Calculations with PBE in the unnamed code are used to find the pressure that gives GaN (zinc blende) a shortest interatomic distance of 1.977 Å, with a tolerance of 0.002 Å. Runs are available at -2, -1, 0, 0.3, 0.7, 1.5, 3, 5 and 7.5 GPa and at no intermediate or further settings.

At 0 GPa, the first calculation gives 1.970 Å. So far the result is too low. From physics, pressure usually brings the atoms closer together. Accordingly, -2 GPa was run next, and it gave 1.977 Å. This is within the tolerance, so the search ends after two runs.